Using UPET 0.3.1 with PET-MAD-S 1.6, we search for the pressure at which TiS2 (rutile) reaches a maximum zone-centre phonon frequency without LO shift of 424 cm⁻¹, within 2 cm⁻¹. Calculations are available only at the following settings: 0, 2, 4 and 6 GPa.

We start at 0 GPa and obtain 400 cm⁻¹.

Since the first run already sat at one end of the range of settings and its value was too low, the remaining candidates all lie on one side of it. Of these, 4 GPa comes next, and it gives 424 cm⁻¹.

This is within the tolerance of the target, so the search ends here.